The question addressed by these PBE+D3(BJ) calculations in the unnamed code is at which biaxial strain in the (010) plane the density of Ti2W3 (Fmmm) equals 13.839 g/cm³, within a tolerance of 0.020 g/cm³. Runs can be performed at -2.25, -1.5, -0.75 and 0 %, and at no settings in between.

The search begins at 0 %, with a result of 13.726 g/cm³. At this point the result is too low. It is known that stretching a crystal usually lowers its density. This points the search toward −0.75 %, where the value is 13.843 g/cm³. This meets the target of 13.839 g/cm³ within the tolerance, so the search stops after two runs.